Screening of crystals of three elements for a specified maximum zone-centre phonon frequency without LO shift

The aim was to find, among 9 crystals of three elements, a crystal whose maximum zone-centre phonon frequency without LO shift equals 704.9 cm⁻¹ to within 20.0 cm⁻¹. Each candidate was calculated in turn using SevenNet-0 in SevenNet. Below, the candidates are listed together with their previously known mean atomic mass.

```
candidate     structure  mean atomic mass (u)
InAgO      half-Heusler                 79.56
In5AsP4            Imm2                 77.29
HfNbO4             Cmmm                 55.90
In3TlN4            P3m1                 75.61
NbAlO4            P-4m2                 30.65
Hf3Pd2Si3          Cmcm                104.07
Li2TaSe2          P-4m2                 70.55
Mo2SiC           Pmn2_1                 58.00
FePt2Ir         Heusler                159.56
```

Earlier data for crystals of three elements suggest that the mean atomic mass and the maximum zone-centre phonon frequency without LO shift vary in opposite directions: where the mean atomic mass is higher, the maximum zone-centre phonon frequency without LO shift is mostly lower. The choice of candidates followed this pattern.

1. In3TlN4 was calculated first, with a maximum zone-centre phonon frequency without LO shift of 528.2 cm⁻¹.
2. With the result below the target, the search moved to HfNbO4, whose mean atomic mass is lower at 55.90 u, and obtained 650.3 cm⁻¹.
3. The result lies below the target. The next candidate, NbAlO4, has a lower mean atomic mass (30.65 u) and gave 700.4 cm⁻¹.

This crystal thus satisfies the target of 704.9 cm⁻¹ and concludes the search.